This search concerns 11 crystals of two elements, of which one with a minimum optical phonon frequency within 7.00 cm⁻¹ of 118.65 cm⁻¹ is to be found. Each candidate is evaluated separately in SIESTA 5.4.2 with PBEsol. The table below lists the volume per atom of the candidates, as determined in earlier calculations.

\begin{tabular}{lr}
\hline
candidate & volume per atom (Å³) \\
\hline
CdAg3 (Cu3Au type) & 17.4 \\
Ga4C3 (R-3m) & 12.5 \\
SnC (Pnnm) & 16.5 \\
AlB2 (P6/mmm) & 8.6 \\
Rh2O3 (R-3c) & 10.5 \\
Li3Ge (Fm-3m) & 14.9 \\
Na2O (Pn-3m) & 20.7 \\
ZnAl2 (CdI2 type) & 15.3 \\
LaSi2 (P4\_132) & 21.8 \\
AuPt7 (Fm-3m) & 15.3 \\
NaAg2 (cubic Laves) & 20.2 \\
\hline
\end{tabular}

Earlier results for crystals of two elements show that those with a larger volume per atom mostly have a lower minimum optical phonon frequency. This is used to guide the choice of candidates. The search begins with Li3Ge, giving 231.06 cm⁻¹. As the last result is too high, NaAg2, with a larger volume per atom (20.2 Å³), was calculated next and gave 62.85 cm⁻¹. Joining the last two results by a straight line, the target corresponds to a volume per atom of approximately 18.4 Å³. The calculation for CdAg3, the nearest remaining candidate at 17.4 Å³, gave 114.92 cm⁻¹. This crystal reproduces 118.65 cm⁻¹ within the tolerance and is therefore the one that was looked for.